A crystal with the wanted volume per atom among crystals that contain mercury

Target: a volume per atom of 20.995 Å³, within 0.800 Å³, for one of 10 crystals that contain mercury. Calculations are done one at a time with r2SCAN+D3(BJ) in VASP. Known mean atomic masses of the candidates:

| candidate | mean atomic mass (u) |
|---|---|
| Hg3SO6 (P3_121) | 73.0 |
| HgF (zinc blende) | 109.8 |
| HgPbTe2 (R3m) | 165.7 |
| HgSe (zinc blende) | 139.8 |
| CdHgS2 (P-4m2) | 94.3 |
| HgSe (P3_121) | 139.8 |
| CdHgS2 (P3m1) | 94.3 |
| Hg2GeSnO5 (P3m1) | 74.7 |
| HgS (zinc blende) | 116.3 |
| HgTe (zinc blende) | 164.1 |

Guide for the choice: in earlier results for crystals that contain mercury, mean atomic mass and volume per atom mostly rise together.

Starting with Hg2GeSnO5, the volume per atom comes out at 14.524 Å³. To bring the value up, HgF is chosen (mean atomic mass 109.8 u, higher). Result: 21.404 Å³. HgF meets the target with 21.404 Å³, after two runs.